### Selection of a crystal with a given minimum direct gap from crystals with the half-Heusler structure

Among 10 crystals with the half-Heusler structure, a crystal with a minimum direct gap of 2.06 eV (tolerance 0.04 eV) is sought. Candidates are calculated one after the other with r2SCAN using GPAW 26.7.0. The table below lists the candidates together with their volume per atom, as obtained in earlier calculations.

| candidate | volume per atom (Å³) |
|---|---|
| LiZnP | 15.47 |
| ScNiAs | 16.23 |
| ZrTeO | 21.39 |
| HfNiGe | 16.43 |
| TiCoAs | 14.41 |
| ZrCoP | 15.24 |
| ScPtSb | 21.39 |
| ZrSeO | 17.66 |
| LiAlSn | 22.02 |
| ZrSO | 15.87 |

The choice is guided by earlier results for crystals with the half-Heusler structure, in which the minimum direct gap is mostly smaller where the volume per atom is larger.

Starting with ScNiAs, the result is 1.37 eV.

Too low a value calls for a smaller volume per atom, and ZrCoP, with 15.24 Å³, is calculated next, yielding 2.25 eV.

A straight line through the last two results puts the target at a volume per atom of about 15.45 Å³. Of the remaining candidates, LiZnP comes nearest (15.47 Å³) and gives 2.16 eV.

As the value lies above the target, ZrSO is selected, having a larger volume per atom of 15.87 Å³. It gives 1.94 eV.

On the basis of the results obtained and the rule by which the search was guided, the wanted crystal is expected to have a volume per atom between 15.47 Å³ and 15.87 Å³. No untried candidate falls within this range, and the search is therefore closed without a match. The closest result, 2.16 eV, was obtained for LiZnP.